WMoSe2S2 (single layer): solving for the biaxial strain in its plane that yields a given band gap

Goal of this workflow: a band gap of 1.42 eV (within 0.02 eV) for WMoSe2S2 (single layer), reached by adjusting the biaxial strain in its plane. Each run is a GFN1-xTB calculation in tblite. You can choose from -0.8, 0, +0.8 and +1.6 %. Other settings cannot be run.

We start at 0 % and get 1.73 eV. We are above the target, but one run does not give us a slope. At +0.8 %, the next run gives 1.56 eV.

The last two results, joined by a straight line, point to about +1.46 %. Running at the nearest available setting, +1.6 %, gives 1.42 eV. The result falls within the tolerance, which completes the search.

Here is the full list of runs described above, from first to last.

| strain (%) | band gap (eV) |
|---|---|
| 0 | 1.73 |
| 0.8 | 1.56 |
| 1.6 | 1.42 |